The question here concerns Re (hcp): for what share of Re replaced by Os is its volume per atom equal to 13.89 Å³, within 0.03 Å³? I address it with LDA, as implemented in GPAW. Calculations are available only at the following settings: 0, 12.5, 50, 87.5 and 100 %.

A first calculation at 12.5 % yields 14.14 Å³.

As the value is too high and its dependence on the setting is not yet known, I made a second run at 50 %. It gives 13.87 Å³. This lies within the tolerance of the target, so I end the search here, after two runs.